Here the question is which of 12 crystals of three elements gives a shear modulus of 9.25 GPa. A deviation of 1.00 GPa is allowed. The shear modulus is calculated candidate by candidate, using MACE-MPA-0 in MACE 0.3.16.

We start from known values. Earlier calculations give the volume per atom of all candidates, listed here.

```json
[
  {"candidate": "Al3InNi2 (Fmm2)", "volume per atom (Å³)": 15.09},
  {"candidate": "Ni2PdSn4 (P1)", "volume per atom (Å³)": 19.31},
  {"candidate": "Zr3Hf4Sn (Pmm2)", "volume per atom (Å³)": 22.62},
  {"candidate": "MgZnO2 (Pmc2_1)", "volume per atom (Å³)": 12.24},
  {"candidate": "CoAuGe2 (Pmn2_1)", "volume per atom (Å³)": 15.99},
  {"candidate": "LiInTe2 (P3m1)", "volume per atom (Å³)": 33.74},
  {"candidate": "Cr4MoN5 (R-3m)", "volume per atom (Å³)": 9.08},
  {"candidate": "BaTiSe3 (cubic perovskite)", "volume per atom (Å³)": 25.91},
  {"candidate": "Al3Ni2Au3 (P4mm)", "volume per atom (Å³)": 15.02},
  {"candidate": "GaAlSb2 (Pmn2_1)", "volume per atom (Å³)": 29.85},
  {"candidate": "In2TeS (R-3m)", "volume per atom (Å³)": 27.15},
  {"candidate": "MgAg4Sn (F-43m)", "volume per atom (Å³)": 20.55}
]
```

The choice is guided by earlier results. In crystals of three elements, the volume per atom and the shear modulus mostly move in opposite directions. A larger volume per atom points to a lower shear modulus.

1. Start with Zr3Hf4Sn. The calculation gives 35.89 GPa.
2. The result is above the target. A crystal with a larger volume per atom is needed. GaAlSb2 has a volume per atom of 29.85 Å³, and it gives 25.63 GPa.
3. This lies above the target. A larger volume per atom should help. LiInTe2 is taken next, with a volume per atom of 33.74 Å³. The result is 9.61 GPa.

That is close enough to 9.25 GPa. So this crystal is the answer. It took three runs.